## Screening crystals of space group C2 that contain sulfur for a chosen minimum direct gap

Let us find, among 11 crystals of space group C2 that contain sulfur, one whose minimum direct gap is 0.5 eV within 0.1 eV. We calculate the candidates one by one with PBE in CP2K 2026.2. From earlier calculations we already know the volume per atom of every candidate:

```
candidate   volume per atom (Å³)
Si3SO8                      14.2
Cu6HS2Cl                    14.7
Pb6Te3Se2S                  32.5
BiSbS3                      27.7
Li6HS2Cl                    17.5
Nb2ZnCdS7                   24.6
Ge6Te3Se2S                  25.7
MgGa2Se2S2                  24.7
Ge2Se3S                     28.5
Zn6TeSe3S2                  23.5
Cd6TeSe3S2                  29.7
```

Among crystals of space group C2 that contain sulfur, a larger volume per atom has mostly gone with a smaller minimum direct gap in earlier results, which tells us where to look.

1. The first candidate is MgGa2Se2S2. Its minimum direct gap comes out as 2.0 eV.
2. Too high a result points to a larger volume per atom, and Pb6Te3Se2S, at 32.5 Å³, is calculated next, yielding 0.4 eV.

So Pb6Te3Se2S is our answer, with 0.4 eV. We reached it in two runs.